### Searching among crystals of three elements for a prescribed maximum zone-centre phonon frequency without LO shift

This section follows a search among 13 crystals of three elements for a maximum zone-centre phonon frequency without LO shift of 340.8 cm⁻¹, within 20.0 cm⁻¹, in which the candidates are calculated one at a time with SevenNet-0+D3(BJ) in SevenNet. The table below gives the mean nearest-neighbour distance of every candidate, taken from earlier calculations.

| candidate | structure | mean nearest-neighbour distance (Å) |
|---|---|---|
| Zr2N2O | I4/mmm | 2.054 |
| MoTeSe | P-6m2 | 2.629 |
| HfTiS4 | P2/m | 2.450 |
| Sr2Br2O | Cmmm | 2.795 |
| Ga2In3Sb5 | C2 | 2.716 |
| Sc2CdO4 | spinel | 2.135 |
| LuYO3 | R-3c | 2.178 |
| Hg5SeS4 | Imm2 | 2.572 |
| AlInO3 | I4/mcm | 1.950 |
| ZrHfO4 | P-4m2 | 2.081 |
| LiBiO3 | R-3 | 2.107 |
| MgZnO2 | Pmn2_1 | 1.978 |
| Sc2AlN3 | I4/mmm | 2.074 |

Earlier results for crystals of three elements show that those with a larger mean nearest-neighbour distance mostly have a lower maximum zone-centre phonon frequency without LO shift. This guides the choice among the candidates.

For the first candidate, LuYO3, the maximum zone-centre phonon frequency without LO shift is found to be 646.1 cm⁻¹. To bring the result down, a crystal with a larger mean nearest-neighbour distance is chosen, namely MoTeSe at 2.629 Å, and it yields 337.3 cm⁻¹. The search is complete with MoTeSe, whose value of 337.3 cm⁻¹ is close enough to 340.8 cm⁻¹.